Which of 11 films that contain titanium reaches a density of states near the Fermi level of 0.485 states/eV per atom, to within 0.010 states/eV per atom? Candidates are calculated in turn with PBEsol in VASP.

Values of the mean nearest-neighbour distance, known from earlier calculations, are given for each candidate in the table below.

| candidate | crystal structure | film | mean nearest-neighbour distance (Å) |
|---|---|---|---|
| TiCuRu(001) | – | 9 Å, Ru at the surface | 2.487 |
| HfTi2N2O(110) | I4mm | 6.5 Å | 2.068 |
| ZrTiSi2(100) | Pmn2_1 | 5.6 Å | 2.485 |
| TiAlNiRu(110) | P4mm | 6.4 Å | 2.491 |
| TiTaSi2(11-20) | P-6m2 | 7.3 Å | 2.581 |
| TiTaO4(010) | Cmmm | 13.5 Å | 1.960 |
| TiSiGe(010) | Fdd2 | 6.5 Å | 2.591 |
| TiAl3CuPt(010) | Amm2 | 5.5 Å | 2.597 |
| Ti2Ta2Nb2C3(001) | C2/m | 21.7 Å | 2.123 |
| TiWSi2Ge2(100) | C2 | 6.2 Å | 2.538 |
| TiS(11-20) | – | 11 Å, S at the surface | 2.420 |

Among films that contain titanium, a larger mean nearest-neighbour distance mostly goes with a higher density of states near the Fermi level, according to earlier results. The search uses this trend to pick the next candidate. For TiAl3CuPt(010), the first candidate, the result is 0.621 states/eV per atom. The value is too high, which points to a smaller mean nearest-neighbour distance. The next candidate, TiS(11-20) at 2.420 Å, gives 0.819 states/eV per atom. Against the rule of thumb, the value for TiS(11-20) is further from the target than before. The mean nearest-neighbour distance is therefore not all that counts, and further candidates follow. A value that is too high calls for a smaller mean nearest-neighbour distance, so HfTi2N2O(110), whose mean nearest-neighbour distance is 2.068 Å, is calculated next, giving 0.495 states/eV per atom. The search therefore ends here, with this crystal as the one sought.